In this example, the question is at which share of Hg replaced by Mg the mean nearest-neighbour distance of CdHg3SeS3 (Amm2) reaches 2.486 Å, within 0.003 Å. To answer it, we run calculations with r2SCAN in VASP 6.6.1. You cannot pick any value you like here. Runs are possible at 0, 33.3, 66.7 and 100 %, and at no other settings.

To begin, a run at 66.7 % yields 2.495 Å.

That is too high. With only one run, we do not yet know which way to go, so a second run is made at 33.3 %. It gives 2.524 Å.

Wrong direction this time, so we go to the other side, to 100 %. The result is 2.481 Å.

Here no available setting hits the target. Between 66.7 % and 100 %, two neighbours, the results fall on either side of 2.486 Å, and both miss the tolerance. The nearest result comes from 100 %: 2.481 Å. A straight-line estimate puts the target at about 88 %.

To keep track of what we did, the next table gathers each run in the order it was made.

```json
[
  {"share replaced (%)": 66.7, "mean nearest-neighbour distance (Å)": 2.495},
  {"share replaced (%)": 33.3, "mean nearest-neighbour distance (Å)": 2.524},
  {"share replaced (%)": 100, "mean nearest-neighbour distance (Å)": 2.481}
]
```